The aim is to find the share of Ba replaced by Sr that brings the lattice parameter b of BaLiP (P6_3/mmc) to 7.76 Å within 0.01 Å. We calculate this with PET-OMAD-S in UPET. We compute this quantity only at 0, 25, 50, 75 and 100 %.

At 25 %, the calculation yields 7.70 Å.

Being too low, this result needs a second run to indicate the direction. At 50 %, we obtain 7.65 Å.

Going to the other side, to 0 %, gives 7.76 Å, as the previous step moved the wrong way.

The result meets the tolerance, and no further runs are needed.